Search for the strain along [11-20] under uniaxial stress that gives Ga2SeS (P-6m2) the wanted volume per atom

Here the question is at what strain along [11-20] under uniaxial stress the volume per atom of Ga2SeS (P-6m2) comes to 22.70 Å³ within 0.02 Å³, and it is answered by PET-MAD-S 1.6+D3(BJ) calculations run in UPET. At -2.4, -1.6, -0.8 and 0 %, and at no other setting, runs could be performed.

Starting at 0 %, the calculation yields 22.81 Å³.
Because stretching a crystal usually gives it more volume, a result that is too high points to -1.6 % as the next setting. That run gives 22.60 Å³.
From a straight line through the two most recent results, the target should be met at roughly -0.84 %. At -0.8 %, the nearest available setting, the result is 22.70 Å³.
This lies within the tolerance, so the search ends here.